Which of 10 tin-doped crystals that contain nitrogen has a maximum gap near the Fermi level of 1.6 eV, within 0.1 eV? The maximum gap near the Fermi level is computed one candidate at a time with PBE in VASP.

Previous calculations provide the distance to the site's neighbours for each candidate, listed below.

```
candidate	crystal structure	defect	mean distance to neighbours (Å)
AlN	wurtzite	Sn-doped, cell of 36 atoms	2.173
Si3Ge9N16	P1	Sn-doped, cell of 28 atoms	2.016
Al2InN3	Cmc2_1	Sn-doped, cell of 24 atoms	2.152
Al2GaInN4	P-42m	Sn-doped, cell of 32 atoms	2.094
Al3Ga2InN6	P3m1	Sn-doped, cell of 36 atoms	2.110
Sc3AlN4	I4/mmm	Sn-doped, cell of 32 atoms	2.247
Ca3SbN	Pm-3m	Sn-doped, cell of 35 atoms	3.433
Sc4AlN5	R-3m	Sn-doped, cell of 40 atoms	2.213
ZrSi2Ge3N8	Imm2	Sn-doped, cell of 28 atoms	2.142
Sc2GaN3	P-3m1	Sn-doped, cell of 24 atoms	2.215
```

For tin-doped crystals that contain nitrogen, previous calculations show distance to the site's neighbours and maximum gap near the Fermi level mostly moving in opposite directions: a larger distance to the site's neighbours, a smaller maximum gap near the Fermi level. The choice follows from that. First candidate Sn-doped Al3Ga2InN6, result 0.6 eV. As the value fell short of the target, Sn-doped Si3Ge9N16, whose distance to the site's neighbours is smaller at 2.016 Å, was calculated next and gave 2.4 eV. By a linear estimate the target needs a distance to the site's neighbours of about 2.058 Å. I ran Sn-doped Al2GaInN4 (2.094 Å), the nearest remaining, and got 1.6 eV. This crystal fits, so the search stops.